We seek, among 8 crystals of space group I-43m, a crystal whose minimum optical phonon frequency equals 115.9 cm⁻¹ to within 4.0 cm⁻¹, calculating the minimum optical phonon frequency of each candidate in turn with VASP using PBE. Previous calculations have established the mean nearest-neighbour distance for each candidate, and the table that follows gathers these results.

| candidate | mean nearest-neighbour distance (Å) |
|---|---|
| Na3TaSe4 | 2.67 |
| Na3NbSe4 | 2.67 |
| VTl3Se4 | 2.65 |
| Na3PSe4 | 2.53 |
| Mg4Al6SO12 | 1.84 |
| NbTl3Se4 | 2.74 |
| TaTl3Se4 | 2.75 |
| Si | 2.36 |

For crystals of space group I-43m, earlier results show that the mean nearest-neighbour distance and the minimum optical phonon frequency mostly move in opposite directions, with a larger mean nearest-neighbour distance usually coinciding with a lower minimum optical phonon frequency, and the search made use of this.

The first calculation, for NbTl3Se4, returns 26.8 cm⁻¹. Because the last value is too low, Si is chosen next for its smaller mean nearest-neighbour distance of 2.36 Å, yielding 117.7 cm⁻¹. This crystal is therefore the one that was sought, and the search ended there.